Finding the biaxial strain in the (0001) plane that gives InHg (R-3m) a target density

For InHg (R-3m), we search for the biaxial strain in the (0001) plane that gives a density of 10.460 g/cm³ within 0.020 g/cm³, using PET-OMAD-S in UPET. A run is possible at -2.4, -1.2, 0, +1.2 and +2.4 %, and at no setting in between or beyond.

Starting at 0 %, the calculation gives 10.675 g/cm³.

The current value is too high, and stretching a crystal usually lowers its density. The search therefore continues with +2.4 %, where it finds 10.459 g/cm³.

The result is close enough to the target, and no further run is needed.